One at a time, 13 antimony-doped crystals that contain sulfur are calculated with PBEsol in VASP 6.6.1 until one has a substitution energy of 1.16 eV, within 0.10 eV.

The change in volume per atom of the candidates, taken from earlier calculations, is listed below.

| candidate | crystal structure | defect | change in volume (%) |
|---|---|---|---|
| ZrHfS4 | P2_1/m | Sb-doped, cell of 24 atoms | 1.247 |
| Mg6SeS5 | P3m1 | Sb-doped, cell of 48 atoms | 1.004 |
| SnS2 | I-42d | Sb-doped, cell of 30 atoms | 0.918 |
| Mg4TeS3 | P3m1 | Sb-doped, cell of 32 atoms | -0.328 |
| Pb5Se4S | R-3m | Sb-doped, cell of 30 atoms | -0.703 |
| CdSnS3 | R32 | Sb-doped, cell of 40 atoms | 1.517 |
| Cr2CdS4 | spinel | Sb-doped, cell of 28 atoms | 1.351 |
| Zn2CdTeS2 | P3m1 | Sb-doped, cell of 36 atoms | 1.300 |
| BaAg2SnS4 | I222 | Sb-doped, cell of 32 atoms | 0.334 |
| MgZnCd2S4 | P3m1 | Sb-doped, cell of 32 atoms | 2.671 |
| Zn3HgTe2S2 | P3m1 | Sb-doped, cell of 48 atoms | -0.345 |
| Te2S | C2 | Sb-doped, cell of 24 atoms | -1.239 |
| Mg2Zn2SeS3 | P3m1 | Sb-doped, +1.6% biaxial strain in the (0001) plane, cell of 32 atoms | 1.311 |

For antimony-doped crystals that contain sulfur, earlier results link a larger change in volume per atom to a higher substitution energy in most cases, which guides the choice of candidate.

First comes Sb-doped Mg4TeS3, which gives 1.80 eV. This is more than the target, which points toward a smaller change in volume per atom. Sb-doped Te2S, with -1.239 %, gives -0.04 eV. Linear estimate from the last two results: a change in volume per atom of about -0.645 %. Next is Sb-doped Pb5Se4S, nearest at -0.703 %, giving 1.15 eV. Being close enough to 1.16 eV, this crystal ends the search.